Finding the biaxial strain in the (0001) plane that gives AlInO3 (R3c) a chosen band gap

What biaxial strain in the (0001) plane brings the band gap of AlInO3 (R3c) to 2.268 eV? We accept anything within 0.010 eV and find it with PBE calculations in GPAW 26.7.0. Keep in mind that runs are possible only at 0, +0.5, +1 and +1.5 %, and at no other setting.

At +1 %, our first calculation comes out at 2.198 eV. Too low so far, and one run doesn't tell us the direction. We try +0.5 % next and get 2.249 eV. Closer, but not there yet. Going further, to 0 %, gives 2.297 eV. No setting hits the target here. The neighbours 0 % and +0.5 % bracket 2.268 eV, yet both miss by more than the tolerance. The nearest result comes from +0.5 %, at 2.249 eV, and a straight line between the two puts the crossing near +0.30 %.

Here are all the runs described above, in the order they were made.

| strain (%) | band gap (eV) |
|---|---|
| 1 | 2.198 |
| 0.5 | 2.249 |
| 0 | 2.297 |